Using VASP with GAM, we calculate the effective electron mass of 10 crystals that contain indium, one at a time, until one reaches 0.087 mₑ within 0.010 mₑ.

From earlier calculations, the candidates have the following values of band gap.

| candidate | structure | band gap (eV) |
|---|---|---|
| GaIn6P7 | R3 | 1.080 |
| Na2InH4ClO4 | P4/nmm | 3.380 |
| Sc2Al3InN6 | P-3m1 | 1.119 |
| Na2InH4IO4 | P4/nmm | 2.868 |
| Sc2Ga3InN6 | P-3m1 | 1.385 |
| InGaZnO4 | R3m | 1.400 |
| Na2InH4BrO4 | P4/nmm | 3.098 |
| Y3Sc2InN6 | P-3m1 | 0.466 |
| AlIn4P5 | I-4m2 | 1.372 |
| Na2InH4O4F | P4/nmm | 3.126 |

In earlier results for crystals that contain indium, candidates with a larger band gap were mostly those with a larger effective electron mass. This informs which one we try next.

Our first calculation, for Na2InH4IO4, yields 0.395 mₑ. The result is above the target. Next is GaIn6P7, with a smaller band gap of 1.080 eV, giving 0.085 mₑ. This crystal is the one we were looking for, and the search ends here after two runs.